### Picking a candidate from crystals that contain zinc by band gap

Which of these 16 crystals that contain zinc has a band gap of 2.19 eV, to within 0.09 eV? We find out by calculating candidates one after another with WC in FLEUR. All structures used here come from an earlier relaxation with r2SCAN.

Each candidate's mean atomic mass is known beforehand and is listed here.

| candidate | structure | mean atomic mass (u) |
|---|---|---|
| MgZn3O4 | Cm | 36 |
| Li2ZnSnS4 | Pc | 41 |
| ZnAu | Pmma | 131 |
| ZnTe | wurtzite | 96 |
| ZnO | CsCl type | 41 |
| ZnSe | zinc blende | 72 |
| ZnInAsSe | R3m | 84 |
| Zn3CdSeS3 | P3m1 | 60 |
| MgZnSe2 | P-4m2 | 62 |
| Zn5SeS4 | I-4m2 | 53 |
| ZnAl2O4 | spinel | 26 |
| ZnS | rock salt | 49 |
| Zn4TeSe3 | Pm-3m | 78 |
| NaZnAs | half-Heusler | 54 |
| ZnO2 | Pa-3 | 32 |
| ZnS | P6_3mc | 49 |

For crystals that contain zinc, earlier results point to a trend: as the mean atomic mass goes up, the band gap mostly goes down. So a higher mean atomic mass suggests a smaller band gap, and we pick accordingly.

First up is NaZnAs, with a band gap of 0.00 eV. We fell short, so the next pick has a lower mean atomic mass. That is ZnAl2O4, with 26 u, giving 4.01 eV. Since the value is too high, we try Zn5SeS4, which has a higher mean atomic mass of 53 u. Result: 1.72 eV. Below target, so on to Li2ZnSnS4, where the mean atomic mass is lower (41 u). It gives 2.18 eV. This is the crystal we were looking for, so the search stops after four runs.